We sought the number of layers at which ZrHf2Se6 (P-31m) had a minimum direct gap of 1.195 eV, within 0.001 eV, and answered the question with PBE+D3(BJ) in VASP 6.6.1. Calculations could be performed at 1, 2, 3 and 4 layers, and at these settings alone.

The first run, at 3 layers, gave 1.192 eV.

As the result lay below the target and the direction was not yet known, a second run was made at 1 layer. This gave 1.304 eV.

The runs at 1 layer and 3 layers enclosed the target. The next setting, 2 layers, was taken from between them and gave 1.195 eV.

With this value inside the tolerance, the search was complete after three runs.